### Value of the biaxial strain in the (111) plane for a chosen band gap in CaTe (rock salt)

The band gap of CaTe (rock salt) should reach 1.428 eV, within 0.010 eV. The biaxial strain in the (111) plane needed for this is found from PBE calculations in Elk. Relaxation of the crystal structures was done first, with PBEsol. Calculations are available only at the following settings: -3, -2, -1 and 0 %.

A first run is made at -3 %. It gives 1.175 eV. A value that is too low at an extreme setting leaves one direction open. The search moves to -2 %, which gives 1.267 eV. A straight line through the two latest runs gives about -0.2 %. Rounded to the nearest setting, 0 %, the run yields 1.428 eV. The value falls inside the tolerance around the target, 1.428 eV, and the search ends.

The runs appear in the table below in the order in which they were carried out.

| strain (%) | band gap (eV) |
|---|---|
| -3 | 1.175 |
| -2 | 1.267 |
| 0 | 1.428 |